Share of Cu replaced by Ta as a handle on the distance to the site's neighbours of Al2Cu (I4/mcm)

Here's a search for the share of Cu replaced by Ta at which Al2Cu (I4/mcm) has a distance to the site's neighbours of 2.6644 Å (tolerance 0.0060 Å). All runs are PBEsol, done in the unnamed code. Only 0, 6.25, 12.5 and 25 % are available as settings for the runs, so intermediate values can't be checked directly.

The first setting tried is 6.25 %, which gives 2.6393 Å.

That falls short of the target. To find the direction, the second run is at 0 %, giving 2.5284 Å.

That went the wrong way, so the next setting is 12.5 %, on the opposite side. It comes out at 2.6522 Å.

Still not there, though the change went the right way. The next run, at 25 %, gives 2.6811 Å.

The target of 2.6644 Å falls between the results for 12.5 % and 25 %, two neighbouring settings, yet neither one is close enough. 12.5 % comes nearest at 2.6522 Å. Interpolating linearly between them puts the target at roughly 17.8 %.

Here is the complete set of runs in the order they were made:

| share replaced (%) | mean distance to neighbours (Å) |
|---|---|
| 6.25 | 2.6393 |
| 0 | 2.5284 |
| 12.5 | 2.6522 |
| 25 | 2.6811 |